For Na2CoGeO4 (Pmn2_1) we seek the biaxial strain in the (100) plane that brings its band gap to 0.239 eV, allowing a tolerance of 0.004 eV. The calculations are run with PBEsol in VASP. Only the settings -2, -1, 0, +1 and +2 % can be computed. Intermediate values are not available.

The first run, at +2 %, gives 0.193 eV. With the first run made at a limit of the range and its value too low, settings on only one side are left for consideration. +1 % is selected next. The result is 0.217 eV. The straight line through the last pair of points crosses the target at about +0.1 %, so the next run is at 0 %, the nearest setting. It yields 0.240 eV. This is within the tolerance, so the search stops here.